The task is to find the strain along [0001] under uniaxial stress at which Al5As2P3 (R3m) has a maximum zone-centre phonon frequency without LO shift of 429.94 cm⁻¹. A deviation of 0.60 cm⁻¹ is allowed. Each run uses MACE-MPA-0 in MACE. The calculations can be done only at -1, 0, +1 and +2 %.

The first run is at 0 %. It gives 434.20 cm⁻¹.

This value is too high. One run does not show which way to go. So we make a second run at -1 %. It gives 437.92 cm⁻¹.

By a straight line through the last two points, the target lies at about +1.1 %. We run at +1 %, the nearest setting. This gives 429.96 cm⁻¹.

The tolerance is met. The search took three runs in total.